Calculations with PET-OMat-S in UPET 0.3.1 are used to find the biaxial strain in the (010) plane at which ScAlGaInN4 (Imma) has a volume per atom of 10.43 Å³, to within 0.02 Å³. At settings other than -1.6, -0.8, 0, +0.8 and +1.6 %, no runs could be done.

Starting at 0 % gives a value of 10.68 Å³. Up to this point the value was too high. It is known that stretching a crystal usually gives it more volume, so the search moved to -0.8 % and obtained 10.56 Å³. From a straight line through the last two runs, the target should be reached near -1.67 %. The run at -1.6 %, the nearest available setting, gives 10.44 Å³. This is within the tolerance, so the search ended after three runs.

The complete set of runs, in the order in which they were made, is shown in the table below.

| strain (%) | volume per atom (Å³) |
|---|---|
| 0 | 10.68 |
| -0.8 | 10.56 |
| -1.6 | 10.44 |